NbCrSiC (R3m): finding the biaxial strain in the (0001) plane that gives a chosen maximum atomic spin moment

The question here is at which biaxial strain in the (0001) plane the maximum atomic spin moment of NbCrSiC (R3m) reaches 0.174 μB, within 0.010 μB. We answer it with PBEsol calculations in VASP 6.6.1. The calculations are restricted to the following settings: -2.4, -1.6, -0.8 and 0 %.

A first calculation at 0 % gives a value of 0.326 μB. With the first run at the extreme setting and its value too high, there is no room to move outward. The search proceeds with -1.6 % and obtains 0.180 μB. The run at -1.6 % gives 0.180 μB, which meets the target of 0.174 μB. In total, two runs were needed.